We have been working through 9 crystals that contain scandium to find one with a band gap of 0.725 eV, within 0.060 eV, by calculating the band gap of each candidate in turn with WC in SIESTA 5.4.2.

Earlier calculations have already given the formation energy for every candidate, and these values are collected in the following table.

```
candidate	structure	formation energy (eV/atom)
ScAlGa2O6	R3	-2.74
Cs2ScCuBr6	P4/mmm	-1.71
YScAlInN4	P2/m	-1.39
ScIn3Pt2	R3m	-0.64
ScNbB4	P6/mmm	-0.99
ScInN2	R3m	-1.04
ScVSi2	Pmn2_1	-0.66
Sc5InN6	Cm	-1.86
ScAgO3	cubic perovskite	-0.86
```

Among crystals that contain scandium, a higher formation energy has generally gone together with a smaller band gap in earlier results, so the search was steered accordingly.

1. The search opened with ScVSi2, which gave 0.000 eV.
2. This is too low, so we turned next to a crystal with a lower formation energy, namely ScInN2, whose formation energy is -1.04 eV/atom. It gave 1.320 eV.
3. A linear estimate from the latest two points places the target at a formation energy of about -0.87 eV/atom, and ScAgO3, whose formation energy of -0.86 eV/atom is closest among those left, gave 0.000 eV.
4. Drawing a straight line through the two most recent results points to a formation energy of roughly -0.96 eV/atom. Among the candidates left, ScNbB4 lies closest, at -0.99 eV/atom, and its calculation returned 0.000 eV.

No crystal matching the target of 0.725 eV was found. According to the rule that steered the search and the values computed so far, the wanted crystal would have a formation energy somewhere between -1.04 eV/atom and -0.99 eV/atom, and the untried candidates all lie outside this window. The result closest to it was ScInN2's, at 1.320 eV, after four runs in all.